Finding the number of layers that gives MoSe2 (P6_3/mmc) a chosen band gap

Task: find the number of layers at which MoSe2 (P6_3/mmc) has a band gap of 1.27 eV, give or take 0.04 eV. Each run uses HSE06@PBE in GPAW. The geometries come from an earlier relaxation with PBE+D3(BJ). We can only run the calculations at 1, 2, 3 and 4 layers.

At 1 layer, the starting point, the value is 2.10 eV. Starting at an extreme setting gave a value that was too high. Only one direction is now open. The next run uses 2 layers and returns 1.60 eV.

That step went the right way but not far enough. We go further, to 3 layers. This gives 1.39 eV. We have not gone far enough. The next run is at 4 layers, a step further on. It returns 1.30 eV. This is within the tolerance, so the search ends.